Goal: pick, from 9 crystals that contain antimony, a crystal with a shear modulus of 24 GPa within 1 GPa. The shear modulus comes from PET-MAD-S 1.6 runs in UPET 0.3.1, one candidate at a time. We already know the mean nearest-neighbour distance of each candidate from earlier calculations, listed here.

```
candidate     structure  mean nearest-neighbour distance (Å)
Cs2K2Ag2BiSb         Pm                               3.2461
Rb2AgSbI6        P4/mmm                               3.1564
AlGa5SbP5            Cm                               2.3793
NaScBi2Sb2         Amm2                               3.1183
Al4SbAs3           P3m1                               2.4896
Al3InSb2AsP        Pmm2                               2.5134
Al2Ga3Sb3P2        Imm2                               2.4681
Ga2BSb3            P3m1                               2.4635
GaIn5Sb3As3          Pm                               2.6514
```

The choice draws on earlier results for crystals that contain antimony: where the mean nearest-neighbour distance is larger, the shear modulus is mostly lower.

1. The search begins with Al3InSb2AsP. Its shear modulus comes out at 30 GPa.
2. To bring the value down, we pick a crystal with a larger mean nearest-neighbour distance, GaIn5Sb3As3 at 2.6514 Å. It gives 24 GPa.

This crystal fits the target of 24 GPa, and the search stops here.